In this example we wanted to know at which pressure the effective electron mass of HfTiO4 (R-3m) reached 0.92 mₑ, within 0.01 mₑ. We answered this with PBEsol calculations in GPAW. We could only run calculations at 0, 5, 10, 15 and 20 GPa, so we limited the search to these settings.

At 0 GPa, the first calculation gave 0.96 mₑ. We had started at one end of the range, and the result there was already too high. Because no setting lay further out on that side, the search could only continue in the other direction. The next run used 5 GPa and returned 0.92 mₑ. This met the target of 0.92 mₑ within the tolerance, so we stopped.